We have 12 films that contain gallium and want one with an electron affinity of 3.67 eV, allowing 0.03 eV. Calculations with PBE+D3(BJ) in CP2K are made for one candidate at a time. We did not relax the structures with the same method: that step had already been done with PBE. For each candidate, the table lists the band gap from earlier calculations.

| candidate | crystal structure | film | band gap (eV) |
|---|---|---|---|
| GaAlAs2(11-20) | R3m | 4.1 Å | 1.7 |
| GaSb(110) | zinc blende | 8.8 Å | 0.5 |
| GaAs(110) | zinc blende | 6.1 Å | 0.3 |
| Ga4InSb2As3(010) | Imm2 | 8.5 Å | 0.4 |
| AlGa2SbAs2(100) | I-4m2 | 8.4 Å | 0.8 |
| Al4GaP5(11-20) | R3m | 7.8 Å | 1.4 |
| Ga3AlAs4(010) | Cm | 6.1 Å | 0.9 |
| GaInAs2(11-20) | P3m1 | 4.2 Å | 1.8 |
| Al2Ga3As3P2(11-20) | R3m | 8.0 Å | 1.1 |
| GaN(110) | zinc blende | 4.8 Å | 1.2 |
| GaInSb2(11-20) | R3m | 4.5 Å | 1.0 |
| Al3Ga2Sb5(010) | Cm | 4.4 Å | 1.3 |

Among films that contain gallium, a larger band gap has mostly gone together with a smaller electron affinity in earlier results, and this guides our choice.

We begin with AlGa2SbAs2(100), for which the calculation gives 3.98 eV. The result is above the target. We therefore try GaN(110), with a larger band gap of 1.2 eV, and obtain 4.33 eV. The result for GaN(110) moved away from the target, against the rule of thumb, so the band gap is not all that counts. We continue the search. Since we are above the target, we choose a crystal with a larger band gap. GaAlAs2(11-20), at 1.7 eV, gives 3.68 eV. This is our crystal: GaAlAs2(11-20) gives 3.68 eV, which meets the target of 3.67 eV. The search took three runs.